This section determines the pressure at which Bi2TeO6 (Cmce) attains a band gap of 2.157 eV, within 0.010 eV, using r2SCAN calculations carried out in VASP. Calculations are available at 0, 3, 6 and 9 GPa and at no other settings.

We begin at 0 GPa, where the calculation yields 2.004 eV.

The first run was placed at one end of the range of settings, and its result came out too low. Only settings on one side are left to try, so the search moves to 6 GPa, which gives 2.157 eV.

That is close enough to the target of 2.157 eV, so no further run is needed.